Aim: find the pressure at which SiO2 (rutile) has a band gap of 4.94 eV (tolerance 0.02 eV). Method: PBE, run in the unnamed plane-wave code. Calculations are limited to the settings -2, -1, 0, 0.9, 2.1, 9, 22.5 and 30 GPa.

Run 1, at 2.1 GPa, gives 5.15 eV.

Too high so far, and one run does not show which way to move. Second run at 30 GPa: 6.50 eV.

The last two runs, joined by a straight line, meet the target at roughly -2.24 GPa. Using -2 GPa, the nearest available, gives 4.93 eV.

Inside the tolerance, so search finished. Total: three runs.